To find a crystal with a band gap of 3.27 eV, within 0.10 eV, among 9 crystals that contain oxygen, we calculate the band gap of the candidates one by one, with PBE in GPAW 26.7.0.

From earlier calculations we already know the mean nearest-neighbour distance of every candidate. They are collected here.

| candidate | mean nearest-neighbour distance (Å) |
|---|---|
| Si3CO8 (Fmm2) | 1.518 |
| CaPbO2 (P-6m2) | 2.489 |
| Hf2N2O (Cmc2_1) | 1.997 |
| Ba2TlCuO5 (P4/mmm) | 2.239 |
| SrMoSnO6 (P312) | 2.026 |
| InSbTe2O2 (Cmmm) | 2.450 |
| CdHgO2 (P4/mmm) | 2.420 |
| SnPbBi2O6 (R-3) | 2.191 |
| Sc2SO2 (I4/mmm) | 2.267 |

In earlier results for crystals that contain oxygen, the mean nearest-neighbour distance and the band gap mostly move in opposite directions: a larger mean nearest-neighbour distance tends to come with a smaller band gap. This informs which candidate we take.

The search begins with Si3CO8, whose band gap turns out to be 5.26 eV. We are above the target, so we move to a larger mean nearest-neighbour distance and take Hf2N2O (1.997 Å). The result is 3.28 eV. So this is the crystal in question, and no further candidates need to be checked.